**Looking for the right mean nearest-neighbour distance among crystals that contain magnesium**

In this exercise, we search 13 crystals that contain magnesium for one with a mean nearest-neighbour distance of 2.778 Å, to within 0.050 Å. Each candidate is calculated separately with optB86b-vdW in VASP.

Each candidate comes with a known mean atomic mass, shown in this table.

```
candidate    structure  mean atomic mass (u)
MgZn2         P6_3/mmc                 51.69
Na2MgSn       P6_3/mmc                 47.25
MgCd5Te3Se3       P3m1                100.51
MgScGaO4           R3m                 29.00
MgS           wurtzite                 28.18
MgO          rock salt                 20.15
MgGeAs2          I-42d                 61.69
Mg2Zn3SeS4         R3m                 45.20
Y3Mg2Al          P-3m1                 57.05
Mg5Se3S2         I-4m2                 42.26
MgSO               R3m                 24.12
Mg2ZnO3          P-6m2                 27.00
Y3Mg2In          P-3m1                 71.69
```

Earlier results for crystals that contain magnesium show that those with a higher mean atomic mass mostly have a larger mean nearest-neighbour distance. We use this to guide the choice. Starting with MgScGaO4, we get a mean nearest-neighbour distance of 1.978 Å. The value is too low, so we choose Y3Mg2In, which has a higher mean atomic mass of 71.69 u. The calculation gives 3.188 Å. From a linear estimate based on the last two runs, the target should lie at a mean atomic mass near 57.22 u. The closest candidate left is Y3Mg2Al, with 57.05 u. Its result is 3.183 Å. The value is too high, so we choose Mg2Zn3SeS4, which has a lower mean atomic mass of 45.20 u. The calculation gives 2.385 Å. Drawing a straight line through the last two points, we expect the target at a mean atomic mass of about 51.04 u. We pick MgZn2, whose mean atomic mass of 51.69 u is nearest, and get 2.702 Å. This is where the search stops without a match. Going by the results so far and the rule we used to pick candidates, the crystal we want should have a mean atomic mass between 51.69 u and 57.05 u. None of the untried candidates falls in that window. The closest we got was MgZn2, with 2.702 Å.